One candidate at a time, the effective hole mass of 13 crystals of 5 elements is calculated with PBE in CP2K 2026.2 until one comes to 3.21 mₑ within 0.09 mₑ. All structures were relaxed with PBEsol before these calculations. For each candidate, the band gap from earlier calculations is as follows.

```
candidate       structure  band gap (eV)
CsLiTaNbO6            R3m            2.6
Mg2ZnCdW4O16           C2            3.1
RbLiTaNbO6            R3m            2.4
Y2ScAlGaN5             Cm            0.9
BaSrZrSnO6           P4mm            2.4
Mg2Cd2SiGeO8         Imm2            1.8
SiGeSnPbO8           Imm2            0.4
Zr2HfSnSe2O6         Fmm2            1.3
YAlGaInO6              R3            3.0
SrHfTiPbO6           Pmm2            2.3
Cs2GePbIBr5          I4mm            0.8
Ba3NbGa3Si2O14       P321            3.6
AlGaIn4As4P2           P1            0.4
```

The choice is guided by earlier results for crystals of 5 elements: where the band gap is larger, the effective hole mass is mostly larger too.

Candidate one is Cs2GePbIBr5: 0.09 mₑ. The result falls short, so a larger band gap is tried: Mg2ZnCdW4O16, at 3.1 eV, gives 2.26 mₑ. Below target. Next is Ba3NbGa3Si2O14, whose band gap is larger, at 3.6 eV. It returns 3.15 mₑ. Close enough to 3.21 mₑ, so this crystal is the one looked for.